Crystals that contain tantalum: search for a given density of states near the Fermi level

Among 13 crystals that contain tantalum, we looked for a density of states near the Fermi level of 1.25 states/eV per atom to within 0.04 states/eV per atom, calculating one candidate at a time with vdW-DF3-opt1 in Quantum ESPRESSO.

The table below gives the known mean atomic mass of each candidate.

| candidate | structure | mean atomic mass (u) |
|---|---|---|
| Ta2V | I4/mmm | 137.6 |
| TaPd | CsCl type | 143.7 |
| TaNbSi | Fmmm | 100.6 |
| TaV2Ge6 | C222 | 79.8 |
| TaAlNi2 | Heusler | 81.3 |
| TaW2Ge6 | C222 | 109.4 |
| TaPd | R-3m | 143.7 |
| Ta5Mo3 | P4/mmm | 149.1 |
| TaPd | P4/nmm | 143.7 |
| Ta3In | P4/mmm | 164.4 |
| Ta2Nb4C3 | P-3m1 | 85.5 |
| TaNb2Ge6 | C222 | 89.2 |
| HfTaSi | Fmmm | 129.2 |

The choice followed earlier results for crystals that contain tantalum, in which a higher mean atomic mass was mostly accompanied by a higher density of states near the Fermi level.

For TaV2Ge6, the first candidate, the result was 0.51 states/eV per atom. The result fell short of the target, so we went to TaPd (CsCl type), whose mean atomic mass of 143.7 u is higher. It gave 1.27 states/eV per atom. So this was the crystal in question, found after two runs.